We wish to determine the biaxial strain in its plane that brings the effective electron mass of MoS2 (single layer) to 0.46 mₑ, to within 0.01 mₑ. The calculations are made in GPAW 26.7.0 with GLLB-SC. These calculations start from crystal structures that had been relaxed with r2SCAN. Only the settings -1.2, 0, +1.2 and +2.4 % are available for the calculations.

The first run, at 0 %, gives 0.42 mₑ.

The value is below the target, but one run alone does not show which way to move. A second run at +1.2 % yields 0.39 mₑ.

A straight line through the last two results reaches the target at about -1.6 %. The nearest available setting is -1.2 %, which gives 0.46 mₑ.

With this result the target is met within the tolerance. In total the search required three runs.